For Al12CuRu (Amm2), the density depends on the pressure. We look for the setting that gives 3.872 g/cm³, within 0.020 g/cm³, using PBEsol in the unnamed code. The choice is restricted. Runs are possible at 0, 2.5, 5 and 10 GPa, and not at values in between.

Our first run is at 0 GPa. It yields 3.709 g/cm³. Here the result is too low. Since pressure raises the density, we can tell where to look rather than guess. The next run uses 5 GPa, and it yields 3.880 g/cm³. At 5 GPa we obtain 3.880 g/cm³, and the target is met. In total the search took two runs. The runs can also be interpolated. This gives about 4.77 GPa as the setting for exactly 3.872 g/cm³.